AgBr (rock salt) and the share of Ag replaced by K needed for a target volume per atom

This search asks which share of Ag replaced by K gives AgBr (rock salt) a volume per atom of 25.216 Å³, to within 0.600 Å³. Each step is a PBEsol calculation in VASP. Each candidate setting must come from this list: 0, 25, 50, 75 and 100 %.

The first run, at 50 %, gives 27.966 Å³. Too high. To find the direction, we add a run at 100 % and obtain 35.207 Å³.

A straight line through the last two runs reaches the target at about 31 %. The nearest available setting is 25 %, and it gives 25.130 Å³. This result lies close enough to the target of 25.216 Å³, and the search ends after three runs.